For Hg2IO (C2/c), the strain along [100] under uniaxial stress is varied until the mean nearest-neighbour distance comes to 2.3841 Å within 0.0004 Å. Method: PBE+D3(BJ), program: Quantum ESPRESSO 7.5. Only the settings -0.8, 0, +0.8 and +1.6 % are available for calculation.

A first run at +1.6 % gives 2.3894 Å. The value so far is too high. Since stretching a crystal usually moves its atoms apart, the next setting was taken on the side this indicates: 0 %, which gave 2.3838 Å.

This is within the tolerance, and the search ends. The interpolated setting for 2.3841 Å is about +0.086 %.